**Matching a target minimum direct gap among crystals of four elements**

We search 11 crystals of four elements for one with a minimum direct gap of 1.157 eV within 0.100 eV, calculating the minimum direct gap with LDA in PySCF 2.15.1 for one candidate at a time. The structures come from a prior relaxation with r2SCAN.

We list the known mean atomic mass of all candidates below.

| candidate | structure | mean atomic mass (u) |
|---|---|---|
| KYSn2O6 | Fm-3m | 46 |
| LaCuSeO | P4/nmm | 74 |
| Ba2HfTiO6 | Amm2 | 60 |
| Ag2GePbTe4 | Ama2 | 126 |
| AlGaBP3 | P3m1 | 33 |
| AlGaB4N6 | Pm | 19 |
| AlGaTlP3 | P3m1 | 66 |
| YScInN3 | P3m1 | 48 |
| CaAlNO | Pmc2_1 | 24 |
| Ba2TlPCl2 | P-6m2 | 97 |
| K2AgSbI6 | Fm-3m | 107 |

The choice follows a trend from earlier results for crystals of four elements: those with a higher mean atomic mass mostly show a smaller minimum direct gap.

The first candidate, Ba2HfTiO6, gives 2.990 eV.

To bring the value down, we select Ag2GePbTe4, whose mean atomic mass of 126 u is higher, and obtain 0.608 eV.

A linear estimate from the last two points suggests a mean atomic mass near 111 u. The closest remaining candidate is K2AgSbI6, at 107 u, giving 1.175 eV.

With this result, the search finds the crystal that matches the target of 1.157 eV.